# A search of films with (010) faces for a given ionisation energy

We look for an ionisation energy of 5.1 eV, within 0.1 eV, among 14 films with (010) faces. Each candidate gets its own PBE calculation in CP2K 2026.2. Before these calculations, the structures had been relaxed with LDA. We start from earlier calculations of the band gap. The table gives it for every candidate.

| candidate | crystal structure | film | band gap (eV) |
|---|---|---|---|
| K2PtS2(010) | Immm | 10.3 Å | 0.2 |
| TiZnMoO6(010) | Cm | 3.7 Å | 2.9 |
| PdPtSe2S2(010) | P2_1/c | 5.6 Å | 0.3 |
| Pt3Se4S2(010) | Cm | 3.7 Å | 0.2 |
| LiSbSe2(010) | Cm | 11.2 Å | 0.2 |
| Ta2O5(010) | Cmmm | 13.0 Å | 1.1 |
| Ga3AlN4(010) | Cm | 4.7 Å | 1.6 |
| ZrTi3O8(010) | Cmmm | 9.8 Å | 1.6 |
| NbAlO4(010) | Cmmm | 12.9 Å | 1.5 |
| MgZnO2(010) | Cm | 6.5 Å | 2.2 |
| TiO2(010) | Pbcn | 10.9 Å | 2.7 |
| TiSiO4(010) | Cmmm | 9.4 Å | 0.6 |
| Sb4Te3Se3(010) | Cm | 6.2 Å | 0.3 |
| Si2GeN4(010) | P2_1/m | 7.4 Å | 1.0 |

We rely on a trend seen in films with (010) faces. There, the ionisation energy is mostly higher when the band gap is larger. The trend applies only to films with (010) faces.

First comes ZrTi3O8(010). The calculated ionisation energy is 7.0 eV. The result is above the target, so we pick a crystal with a smaller band gap. This is K2PtS2(010), with 0.2 eV. It yields 4.0 eV. The last two results, joined by a straight line, suggest a band gap of about 0.7 eV. Next is TiSiO4(010), whose band gap of 0.6 eV comes nearest. It gives 7.4 eV. This is too high. The next candidate should have a smaller band gap. PdPtSe2S2(010), at 0.3 eV, gives 5.1 eV. Its result lies within the tolerance of the target value, 5.1 eV. This crystal is the one sought.